To find a crystal among 12 bismuth-doped crystals with a substitution energy of 2.78 eV, within 0.20 eV, the candidates were calculated one by one with PBE, using Quantum ESPRESSO 7.5. Values of the distance to the site's neighbours for all candidates came from earlier calculations and are shown below.

| candidate | crystal structure | defect | mean distance to neighbours (Å) |
|---|---|---|---|
| CdTe | C2 | Bi-doped, −1.5% biaxial strain in the (10-10) plane, cell of 24 atoms | 3.14 |
| Sn5C3 | P-43m | Bi-doped, cell of 32 atoms | 2.74 |
| HfSi2SnO8 | I-4m2 | Bi-doped, cell of 48 atoms | 2.32 |
| Sn3Se4S2 | – | Bi-doped, sheet, cell of 27 atoms | 2.81 |
| SrLi2HfGe2 | P-62m | Bi-doped, cell of 36 atoms | 2.80 |
| Mg3Zn2CdO6 | P3m1 | Bi-doped, cell of 36 atoms | 2.30 |
| SrSnO3 | cubic perovskite | Bi-doped, cell of 40 atoms | 2.13 |
| KMgF3 | cubic perovskite | Bi-doped, cell of 35 atoms | 2.37 |
| RuTe2 | Pa-3 | Bi-doped, cell of 24 atoms | 2.79 |
| MgCu2Sn | P6_3/mmc | Bi-doped, cell of 24 atoms | 3.08 |
| InCo3SnS2 | R-3m | Bi-doped, cell of 28 atoms | 2.72 |
| Rb2TeS | P3 | Bi-doped, cell of 36 atoms | 2.57 |

For bismuth-doped crystals, a larger distance to the site's neighbours had mostly coincided with a lower substitution energy in earlier results, so candidates were selected with this in mind.

1. The calculation for Bi-doped CdTe, the first candidate, gave 1.19 eV.
2. Since the result was too low, the next candidate was chosen with a smaller distance to the site's neighbours. This was Bi-doped Sn3Se4S2 (2.81 Å), which gave 0.97 eV.
3. The result for Bi-doped Sn3Se4S2 moved away from the target, against the rule of thumb, which showed that the distance to the site's neighbours was not all that mattered. The search was continued. To bring the value up, the search moved to a smaller distance to the site's neighbours: Bi-doped Rb2TeS, with 2.57 Å, gave 1.65 eV.
4. A linear estimate from the last two results put the target near a distance to the site's neighbours of 2.17 Å. The closest remaining candidate was Bi-doped SrSnO3 (2.13 Å), which gave 2.90 eV.

This was the crystal that had been sought, and the search ended there.